Task: find the share of S replaced by Te at which Zn5CdSe3S3 (Cm) has a lattice parameter b of 3.997 Å, within 0.010 Å. The runs use PET-OMAD-S in UPET 0.3.1. The choice of setting is limited to 0, 33.3, 66.7 and 100 %.

The first run is at 100 %. It gives 4.181 Å. The first run sat at an end of the range. Its value was too high. So only the settings on one side are left. We try 66.7 % next and get 4.092 Å. A straight line through the last two runs reaches the target at about 31 %. The nearest available setting is 33.3 %. It gives 4.002 Å. The result is close enough to 3.997 Å. The search ends after three runs.